## A search over crystals of space group Immm for a target density

Here is the question. Which of these 12 crystals of space group Immm has a density of 13.02 g/cm³, within 0.30 g/cm³? We calculate the density one candidate at a time, with PBEsol in VASP 6.6.1. The mean atomic mass is available for all candidates. Here are the values:

\begin{tabular}{lr}
\hline
candidate & mean atomic mass (u) \\
\hline
HfNb2C3 & 66.72 \\
Na5Br2Cl3 & 38.11 \\
TiVSi2 & 38.74 \\
Sc3CoC4 & 30.23 \\
Ce2HfO6 & 61.64 \\
ZrNb4N5 & 53.29 \\
SrS2 & 50.58 \\
Sc3Ti2N3O4 & 28.05 \\
Sr3Cu2O5 & 46.99 \\
ZrW2N3 & 83.49 \\
BaY2PtO5 & 65.58 \\
Cs3HF2 & 72.96 \\
\hline
\end{tabular}

Earlier results for crystals of space group Immm show a trend. Those with a higher mean atomic mass mostly have a higher density. We use this to guide the choice. The search begins with Ce2HfO6. Its density is 8.37 g/cm³. The value is below the target. Next comes a crystal with a higher mean atomic mass: ZrW2N3, at 83.49 u. Its result is 13.16 g/cm³. This is close enough to 13.02 g/cm³. So this crystal is the one we wanted.